For MgSiO3 (R3c), the strain along [0001] under uniaxial stress giving a volume per atom of 8.58 Å³, within 0.02 Å³, was sought. The runs used PBE in VASP 6.6.1. Runs were available for -3, -1.5, 0, +1.5 and +3 %, and only for these.

Starting at -1.5 %, the calculation returned 8.55 Å³. +1.5 % was run next and gave 8.72 Å³. It lay on the side indicated by physics, since stretching a crystal usually gives it more volume and the value so far had been too low. The runs at -1.5 % and +1.5 % fell on opposite sides of the target. A run at 0 %, in between, gave 8.63 Å³. The search ended without a setting within the tolerance. Settings -1.5 % and 0 %, which were neighbours, gave results on either side of 8.58 Å³. -1.5 % came closest with 8.55 Å³. Linear interpolation between them placed the target at about -0.9 %.